Which pressure gives LiCuAgS2 (I-4m2) a lattice parameter a of 3.5612 Å, to within 0.0080 Å? PET-OMat-S runs in UPET settle this. Only the settings 0, 2, 4 and 8 GPa are available for runs.

At 0 GPa the first run gives 3.7287 Å. The result so far is too high. As pressure usually shortens the lattice parameters, the search moves to 4 GPa, which yields 3.6374 Å.

A linear estimate from the last two runs gives about 7.3 GPa. The next run uses the nearest setting, 8 GPa, and gives 3.5636 Å. The result is close enough to 3.5612 Å, and the search is complete after three runs.